For 12 crystals of space group Pm-3m, the Debye temperature is calculated with PBEsol in Quantum ESPRESSO 7.5, candidate by candidate, until one reaches 409 K within 10 K.

For each candidate, the mean nearest-neighbour distance is already known from earlier calculations:

```
candidate  mean nearest-neighbour distance (Å)
K8SeS3                                   3.186
KLi3I4                                   3.147
TaO                                      2.096
CaMg3S4                                  2.659
LiNi3H4                                  1.828
Li8SeS3                                  2.471
Na4ICl3                                  2.936
Na4ClF3                                  2.495
Y3PbS4                                   2.786
Sc4As3P                                  2.686
HfTa3CN3                                 2.209
BaPb3Se4                                 3.114
```

In crystals of space group Pm-3m, the Debye temperature is mostly lower when the mean nearest-neighbour distance is larger, as earlier results show. The search uses this trend to pick candidates. For KLi3I4, the first candidate, the result is 173 K. To raise the result, the search moves to a smaller mean nearest-neighbour distance, choosing Na4ClF3 (2.495 Å). Its result is 406 K. The result is close enough to the target, and the search stops at this crystal.